This section records a search among 8 crystals of four elements for one with an effective hole mass of 0.886 mₑ, within 0.050 mₑ. Each candidate was calculated in turn with PW91 in PySCF. The crystal structures come from an earlier relaxation with PBE.

For each candidate, the band gap is already known from earlier calculations. I collect these values in the following table.

```
candidate,band gap (eV)
Cs2SnI3Cl3 (R3m),0.921
Cs2HfI3Cl3 (R3m),2.635
Cs2Sn2Br3Cl3 (P4mm),0.647
SiGePb2C4 (P3m1),0.582
Cs3BiSbBr9 (P3m1),2.369
Al4SbAs2P (Pm),0.719
Cs2Sn2Br3Cl3 (Pmmm),0.571
K4Ag2AsP (Amm2),1.241
```

For crystals of four elements, earlier results indicate that a larger band gap mostly goes with a larger effective hole mass, and I chose the candidates with this in mind. A first run for Cs3BiSbBr9 gives 1.404 mₑ. The result lies above the target, so the next candidate was K4Ag2AsP, with a smaller band gap of 1.241 eV. Its result is 1.784 mₑ. Against the rule of thumb, K4Ag2AsP took the result further from the target. The band gap alone does not decide the outcome, and the search goes on. Since the result is too high, the next candidate has a smaller band gap. I chose Cs2Sn2Br3Cl3 (Pmmm) (0.571 eV), which gives 0.073 mₑ. A straight line through the last two results puts the target at a band gap of about 0.889 eV. Of the remaining candidates, Cs2SnI3Cl3 comes nearest, at 0.921 eV. It gives 0.880 mₑ. So this is the crystal that the search was meant to find, reached after four runs.